For Mg2SiSnN4 (I-4), the volume per atom should reach 12.03 Å³, within 0.01 Å³. The task is to find the biaxial strain in the (001) plane at which this happens. Each run is a PET-OMAD-S+D3(BJ) calculation in UPET. We were limited to runs at 0, +1, +2 and +3 %.

The first run, at 0 %, gives 11.99 Å³. So far the result is too low. Since stretching a crystal usually gives it more volume, the next setting should be +2 %. The run with +2 % gives 12.08 Å³.

The last two runs define a straight line. This line reaches the target at roughly +0.9 %. The run at the nearest setting, +1 %, gives 12.03 Å³. This value is close enough to 12.03 Å³. No further runs are needed.